The question was at which strain along [110] under uniaxial stress the volume per atom of GaN (zinc blende) reached 11.225 Å³, within 0.007 Å³. It was answered with PBEsol calculations in VASP. Runs were available for -2.4, -1.6, -0.8 and 0 %, and only for these.

A first run was made at -1.6 %. It gave 11.271 Å³. -2.4 % was run next and gave 11.222 Å³. It lay on the side indicated by physics, since stretching a crystal usually gives it more volume and the value so far had been too high. The search ended here, since the result was within the tolerance. Interpolation between the runs put exactly 11.225 Å³ at about -2.351 %.